Which of 12 crystals of space group P4_2/mnm has an elastic constant C13 of 52 GPa, within 4 GPa? To answer this, candidates are calculated one after another with PET-OMat-S in UPET.

Earlier calculations give the following values of mean nearest-neighbour distance for the candidates.

| candidate | mean nearest-neighbour distance (Å) |
|---|---|
| Li2CrF6 | 1.898 |
| CaTa2O6 | 2.034 |
| Ta2PdO6 | 2.019 |
| TiNi4As2 | 2.386 |
| Ta2ZnO6 | 2.009 |
| Tl3Ru | 2.750 |
| V2Al | 2.484 |
| GeO2 | 1.899 |
| HfNb2O6 | 2.036 |
| In3Fe | 2.629 |
| SiO2 | 1.774 |
| TiO2 | 1.962 |

Among crystals of space group P4_2/mnm, a larger mean nearest-neighbour distance has mostly come with a lower elastic constant C13 in earlier results. The search used this to decide which candidate to try.

V2Al is calculated first, with a result of 99 GPa.

This is too high, so a crystal with a larger mean nearest-neighbour distance is next: Tl3Ru, whose mean nearest-neighbour distance is 2.750 Å. It gives 51 GPa.

The search stopped here, since this crystal gives the required value within the tolerance.